Adjusting biaxial strain in the (001) plane to reach a set mean nearest-neighbour distance for HfNb3O8 (Immm)

Task: find the biaxial strain in the (001) plane at which the mean nearest-neighbour distance of HfNb3O8 (Immm) reaches 2.0005 Å, within 0.0020 Å. Calculations use r2SCAN in VASP 6.6.1. Only -2.4, -1.6, -0.8 and 0 % are available as settings for the runs.

Starting at 0 %, the result is 2.0222 Å.

Status: the value is too high. It is known that stretching a crystal usually moves its atoms apart. Setting -1.6 % lies on the side this indicates, and its result is 2.0006 Å.

That meets the target of 2.0005 Å within the set tolerance, so no further runs are needed.